Lattice parameter b of GeSb2Te2Se2 (Imm2) as a function of pressure

The aim is to find the pressure at which the lattice parameter b of GeSb2Te2Se2 (Imm2) reaches 5.9294 Å, within 0.0040 Å. This is determined by calculations with PBEsol in the unnamed code. The admissible settings for a run are limited to 0, 0.5, 1 and 2 GPa.

A first calculation at 0 GPa gives a value of 5.9525 Å. At this stage the result was too high. It is known that pressure usually shortens the lattice parameters. Accordingly, the search moved to 0.5 GPa, where the calculated value was 5.9317 Å. This satisfies the tolerance. In total the search comprised two runs.